Here we search for the pressure at which the shortest interatomic distance of Sn (diamond) equals 2.711 Å to within 0.010 Å, using PBE in the unnamed code. Calculations are only available at the following settings: -2, -1, 0, 0.3, 0.7, 1.5, 3, 5, 7.5 and 10 GPa.

The starting point is 0.7 GPa, with a result of 2.864 Å. With the value too high at this point, the physics helps: pressure usually brings the atoms closer together. Following that, the next setting is 7.5 GPa, which gave 2.744 Å. From a straight line through the two latest points, the target should lie near 9.37 GPa. At 10 GPa, the nearest available setting, we get 2.714 Å. That is inside the tolerance for a target of 2.711 Å, so we stop after three runs.

The table below lists every run from this section in the order it was carried out.

| pressure (GPa) | shortest distance (Å) |
|---|---|
| 0.7 | 2.864 |
| 7.5 | 2.744 |
| 10 | 2.714 |